The question here is at which pressure the lattice parameter a of CaClF (P4/nmm) comes to 3.852 Å, to within 0.005 Å. Calculations with PBE in GPAW 26.7.0 are used to find it. For this question, results are available only for 0, 2, 4 and 6 GPa.

We start with 0 GPa and obtain 3.913 Å. The result is too high. Physics helps with the next choice here: pressure usually shortens the lattice parameters. Following this, we move to 4 GPa, which gives 3.851 Å.

The value at 4 GPa, 3.851 Å, lies within the tolerance, and we stop here after two runs. By interpolation between the runs, the exact value 3.852 Å corresponds to about 3.94 GPa.